Screening of crystals that contain calcium by mean nearest-neighbour distance

To find a mean nearest-neighbour distance of 2.4693 Å within 0.0400 Å among 13 crystals that contain calcium, the candidates are calculated one by one with PBEsol in VASP.

The table below lists each candidate together with its mean atomic mass, which is known beforehand.

```
candidate     structure  mean atomic mass (u)
Ca2Y2Bi2C         P-6m2                    98
CaCu2SnSe4        I-42m                    75
Ca8Bi3PO2          Amm2                    72
Ca3P2             P-3m1                    36
CaRu2AsP           I4mm                    70
Ca3Nb4Pb3S16       C2/m                    63
BaCaPb2O6        P4/mmm                    69
Ca2ScBiO6        P4/mmm                    43
BaCaC2O6           R-3m                    30
Ca2LaTaO6          I4/m                    50
Ca2TeSeO6            Pm                    38
CaZnSbF          P4/nmm                    62
Ca2As2O7           C2/m                    31
```

Earlier results for crystals that contain calcium show that those with a higher mean atomic mass mostly have a larger mean nearest-neighbour distance. This guides the choice of candidates.

1. The first candidate is Ca2Y2Bi2C, with a mean nearest-neighbour distance of 2.7614 Å.
2. To bring the value down, the next candidate is CaCu2SnSe4, with a lower mean atomic mass of 75 u. Its result is 2.4924 Å.

This crystal fulfils the condition, which concludes the search.